Which of 12 crystals that contain sodium has an effective electron mass of 0.22 mₑ, within 0.01 mₑ? The effective electron mass was calculated with PBE in VASP 6.6.1, one candidate at a time. Earlier calculations give the following values of band gap for the candidates.

```
candidate       structure  band gap (eV)
Na3LiBrCl3           Imm2            4.4
NaGaP2S7               C2            2.0
NaScSn2O6           I-42m            1.6
KNaO         half-Heusler            1.7
Na2TaNbSe6             R3            0.7
Rb3NaMg4F12         Im-3m            6.7
Na2MnZnSb2          P-4m2            0.4
Na4SiGeS5O             Cm            2.2
Na8SO3              Pm-3m            1.7
Cs2NaLiSiO4            P1            3.3
Na3I2Cl             P-3m1            3.3
NaBe2BO3F2            R32            5.6
```

For crystals that contain sodium, previous calculations suggest a simple rule: where the band gap is larger, the effective electron mass is mostly larger. The next candidate is picked accordingly.

First in line is Cs2NaLiSiO4. Its effective electron mass is 0.44 mₑ. The result lies above the target. We therefore moved to a smaller band gap and tried NaGaP2S7 (2.0 eV), which gives 1.44 mₑ. Here NaGaP2S7 moved the result away from the target, against expectation from the rule of thumb. The band gap alone does not settle it, and we go on. Since the value is too high, the next candidate should have a smaller band gap. That is Na2MnZnSb2, at 0.4 eV, and it yields 0.22 mₑ. This crystal meets the target of 0.22 mₑ and is the one we wanted. The search took three runs.